The target was a lattice parameter a of 2.558 Å, within 0.010 Å, for FeCo2Ni (R3m), to be reached by choosing the share of Co replaced by Pt. The calculations were done with PET-OMat-S in UPET 0.3.1. The settings open to the runs were limited to 0, 25, 50, 75 and 100 %.

A first run was made at 0 %, giving 2.496 Å. The value from the first run, made at the edge of the available settings, was too low. This left settings on one side only. 25 % came next and gave 2.560 Å. Since this lay within the tolerance, the search was complete.